This search looks among 13 crystals that contain zinc for one whose band gap is 1.20 eV within 0.07 eV, calculating candidates one by one with LDA in CP2K. Before these calculations, the structures had been relaxed with PBEsol.

The following table collects the mean atomic mass, which is known in advance for all candidates.

| candidate | structure | mean atomic mass (u) |
|---|---|---|
| ZnNiSn2 | P-3m1 | 90 |
| ZnFeCo2 | Heusler | 60 |
| Zn3Hg2SeS4 | R3m | 80 |
| Mg2Zn3O5 | R3m | 32 |
| ZnSnO3 | R32 | 46 |
| Ca2Zn3O5 | R3m | 36 |
| ZnGeN2 | P2_1/c | 42 |
| Zn3HgTeS3 | Cm | 78 |
| ZnSnO3 | R-3 | 46 |
| ZnCd3S4 | P3m1 | 66 |
| MgZnSiO4 | Imma | 26 |
| MgZnO2 | P4/mmm | 30 |
| ZnAl2 | Immm | 40 |

The choice of candidates was guided by earlier results for crystals that contain zinc, in which a higher mean atomic mass mostly came with a smaller band gap.

We begin with MgZnSiO4, which gives 3.09 eV.

Since the result lies above the target, we turn to a crystal with a higher mean atomic mass, namely Zn3HgTeS3 (78 u), which yields 0.00 eV.

From the last two results, a linear estimate suggests a mean atomic mass of about 58 u. Among the remaining crystals, ZnFeCo2 (60 u) lies nearest and gives 0.00 eV.

This is too low, so a crystal with a lower mean atomic mass comes next: Mg2Zn3O5, whose mean atomic mass is 32 u. It gives 1.22 eV.

The search thus ends with this crystal as the one that was sought.